The task is to find, among 11 crystals that contain cadmium, one with a volume per atom of 23.849 Å³ ± 0.800 Å³. Candidates are calculated one after another with SevenNet-0+D3(BJ) in SevenNet 0.13.0. The mean atomic mass of each candidate is already known and is listed below.

```
candidate,structure,mean atomic mass (u)
CdAl2O4,spinel,32.9
MnZnCd2Te4,Cm,106.9
CdTiO3,R3c,41.7
ZnCd3SeS3,P1,72.2
Zn5CdO6,Amm2,44.6
Ga2CdO4,spinel,45.1
MgCdCl4,C2/m,46.4
ZnCd2Te3,Imm2,112.2
CdAgHCO3,P-6m2,40.2
CdGeBr6,R3,83.1
CdBr2,R-3m,90.7
```

Earlier results for crystals that contain cadmium show that those with a higher mean atomic mass mostly have a larger volume per atom. This guides the choice of the next candidate.

The first run is for ZnCd2Te3 and gives 32.352 Å³. The value is too high. We move to a lower mean atomic mass and take CdBr2 (90.7 u), which gives 29.230 Å³. From the last two points, a straight line suggests a mean atomic mass of about 53.6 u. Among those left, MgCdCl4 is closest at 46.4 u. Its result is 23.872 Å³. The deviation is within the tolerance. The crystal sought has therefore been found after three runs.